The question was which of 8 crystals that contain iodine had a Young's modulus of 35.4 GPa, within 1.0 GPa. We calculated the Young's modulus one candidate at a time, with PET-MAD-S 1.6 in UPET. We started from earlier results. The table gives the volume per atom for each candidate.

| candidate | volume per atom (Å³) |
|---|---|
| CsRbSnI6 (F-43m) | 44.16 |
| Zn2AsI (P3m1) | 27.59 |
| Cs2Rb2PI (R-3m) | 54.26 |
| CsSr2AsI2 (P-6m2) | 40.83 |
| Cs4SnPb3I12 (Im-3m) | 50.44 |
| Cs2LiInI6 (P4/mmm) | 42.68 |
| RbI3 (I4/mmm) | 43.32 |
| NaAg3I4 (P-43m) | 37.35 |

For crystals that contain iodine, earlier data linked volume per atom and Young's modulus. A larger volume per atom mostly came with a lower Young's modulus. That guided which candidate we tried.

A first calculation on Cs2Rb2PI gave a Young's modulus of 8.2 GPa. Below the target. A crystal with a smaller volume per atom was needed. We took NaAg3I4 (37.35 Å³), which gave 9.6 GPa. That was too low. So a crystal with a smaller volume per atom came next: Zn2AsI, with 27.59 Å³. It gave 42.7 GPa. The search ended without a match. The results so far and the search rule put the wanted volume per atom between 27.59 Å³ and 37.35 Å³. No untried candidate lay in that range. The closest result was that of Zn2AsI, at 42.7 GPa.